### Screening chromium vacancies for a wanted defect formation energy

We have 11 chromium vacancies and want the one whose defect formation energy is 3.592 eV, within 0.100 eV. Each candidate gets its own r2SCAN calculation in the unnamed code, one after another.

Earlier calculations provide the maximum shift of a host atom for all of the candidates, collected in this table:

```
candidate   crystal structure                                      defect  max. shift of a host atom (Å)
HfCr2                P6_3/mmc  Cr vacancy (site 1 of 2), cell of 35 atoms                           0.07
Nb2Cr2CN               P2_1/m  Cr vacancy (next to 1 C), cell of 23 atoms                           0.09
CrMo3N4                 P-6m2                Cr vacancy, cell of 31 atoms                           0.21
MgMnCr4Se8              F-43m                Cr vacancy, cell of 27 atoms                           0.12
TaCr3Ag2S8               R-3m                Cr vacancy, cell of 27 atoms                           0.25
NaCrS2                   R-3m                Cr vacancy, cell of 27 atoms                           0.17
MnCr2O4                spinel                Cr vacancy, cell of 27 atoms                           0.30
LiCr3O8                  Pnnm  Cr vacancy (4-fold site), cell of 47 atoms                           1.07
Cr2CdS4                spinel                Cr vacancy, cell of 27 atoms                           0.16
TiCrC2                   R-3m                Cr vacancy, cell of 27 atoms                           0.09
Cr2FeS4                spinel                Cr vacancy, cell of 27 atoms                           0.14
```

For chromium vacancies, earlier results show that the maximum shift of a host atom and the defect formation energy mostly rise together, with a larger maximum shift of a host atom going along with a higher defect formation energy, and that guides the search.

First up is the Cr vacancy in MnCr2O4, which gives 5.600 eV. The value lies above the target. A crystal with a smaller maximum shift of a host atom should help, so the Cr vacancy in HfCr2 (0.07 Å) is next, giving 3.579 eV. This is the one we wanted, and the search ends after two runs.